**Screening crystals that contain caesium for a desired maximum zone-centre phonon frequency without LO shift**

Among 11 crystals that contain caesium, a crystal is sought whose maximum zone-centre phonon frequency without LO shift is 270.96 cm⁻¹, within 10.00 cm⁻¹. Each candidate is calculated in turn with PBE, using GPAW.

The table below lists the volume per atom for each candidate, taken from earlier calculations.

| candidate | structure | volume per atom (Å³) |
|---|---|---|
| Cs5RbBr6 | P2/m | 41.48 |
| CsLi3S2 | P-3m1 | 34.00 |
| Cs2LiLuCl6 | Fm-3m | 29.23 |
| CsY2AsC | P4mm | 35.07 |
| Cs2NaFeF6 | Fm-3m | 17.54 |
| CsSnF3 | cubic perovskite | 22.03 |
| CsKTeCl6 | F-43m | 32.73 |
| CsRb3I2Br2 | I4/mmm | 50.51 |
| Cs2TaNbS6 | Fm-3m | 24.04 |
| Cs2Au2Br3Cl3 | Fmm2 | 35.13 |
| Cs5RbCl6 | P2/m | 36.14 |

The choice is guided by earlier results for crystals that contain caesium: in these, a larger volume per atom mostly accompanies a lower maximum zone-centre phonon frequency without LO shift.

The search begins with Cs2NaFeF6. Its maximum zone-centre phonon frequency without LO shift is calculated as 459.25 cm⁻¹. As the value is above the target, Cs2TaNbS6 is tried next, having a larger volume per atom (24.04 Å³). It yields 432.57 cm⁻¹. This is too high, so a crystal with a larger volume per atom is taken next: CsKTeCl6, whose volume per atom is 32.73 Å³. It gives 274.98 cm⁻¹. This matches the target of 270.96 cm⁻¹ within the tolerance, so the search is complete.